**Tuning the lattice parameter a of Cr2HF (P-4m2) by varying the pressure**

This section finds the pressure that gives Cr2HF (P-4m2) a lattice parameter a of 2.6992 Å, within 0.0090 Å. All runs used PBE as implemented in GPAW. Only 0, 1.5, 3 and 6 GPa are available as settings for the runs.

We started at 0 GPa. This gives 2.8480 Å. It is known that pressure usually shortens the lattice parameters. The result so far was too high, so the next setting was 3 GPa. This gave 2.7005 Å. The search stops here, since the result matches 2.6992 Å within the tolerance.